Calculations with rev-vdW-DF2 in VASP 6.6.1, one candidate at a time, are used to find which of 9 crystals that contain phosphorus has a minimum direct gap of 5.41 eV, within 0.10 eV.

The table below lists the formation energy for each candidate, taken from earlier calculations.

```json
[
  {"candidate": "NaPO3 (R3m)", "formation energy (eV/atom)": -2.04},
  {"candidate": "NbPb3PO8 (R3m)", "formation energy (eV/atom)": -2.04},
  {"candidate": "AsP5 (Cm)", "formation energy (eV/atom)": 0.03},
  {"candidate": "Al2B4P3N3 (Amm2)", "formation energy (eV/atom)": -0.34},
  {"candidate": "AlB5P6 (Pm)", "formation energy (eV/atom)": -0.31},
  {"candidate": "AlPO4 (I-42m)", "formation energy (eV/atom)": -2.46},
  {"candidate": "GaP (P-6m2)", "formation energy (eV/atom)": 0.04},
  {"candidate": "GaAsP2Te6 (P2_1)", "formation energy (eV/atom)": 0.10},
  {"candidate": "SiPbP2 (R3m)", "formation energy (eV/atom)": 0.07}
]
```

Since earlier results for crystals that contain phosphorus show the minimum direct gap mostly falling as the formation energy rises, we choose candidates with this in mind.

Our first choice is AsP5, which gives 0.32 eV. This is too low, so we turn to a crystal with a lower formation energy: AlPO4, with -2.46 eV/atom. It gives 5.46 eV. This crystal meets the requirement, and we stop here after two runs.